### Search over strain along [110] under uniaxial stress for a target volume per atom of InP (zinc blende)

The target was a volume per atom of 26.77 Å³ for InP (zinc blende), with a tolerance of 0.02 Å³, and the setting to find was the strain along [110] under uniaxial stress. All runs used GFN1-xTB in tblite. Only the settings -2.4, -1.2, 0, +1.2 and +2.4 % were available for runs, so I could not check anything in between.

At 0 %, the first result was 26.66 Å³. The result so far was too low, and stretching a crystal usually gives it more volume. That pointed to +2.4 % as the next setting, which gave 26.88 Å³.

A linear estimate from the previous two points gave about +1.2 %. I ran the nearest available setting, +1.2 %, which gave 26.77 Å³. That was within the tolerance of the target, so the search stopped there.